# Picking one of the crystals of space group Pm by its minimum direct gap

Here is the question. Which of these 9 crystals of space group Pm has a minimum direct gap of 3.87 eV, within 0.10 eV? We calculate the minimum direct gap one candidate at a time, with HSE06@PBE in GPAW. One point on the geometry. The structures come from an earlier relaxation with LDA. Each candidate comes with a known mean atomic mass. The table shows these values.

```
candidate	mean atomic mass (u)
Na2H2SeO	24
BaCaZr2O6	46
HfSi2GeSn2N8	47
YAlGa2N4	39
GaIn5P6	69
YAlGa2P4	47
In7BAs2P6	72
Si2Ge3SnN8	36
YAlGa2As4	69
```

Here is a rule of thumb for crystals of space group Pm. When the mean atomic mass is higher, the minimum direct gap is mostly smaller. Earlier results support this, and we use it to choose. Take In7BAs2P6 first. It gives 0.86 eV. The value is below the target. Next comes a crystal with a lower mean atomic mass: YAlGa2N4, at 39 u. Its result is 3.44 eV. Fit a line through the two latest results. It suggests a mean atomic mass of roughly 34 u. Among the rest, Si2Ge3SnN8 is closest with 36 u. That gives 3.88 eV. This is close enough to 3.87 eV. So this crystal is the one we wanted.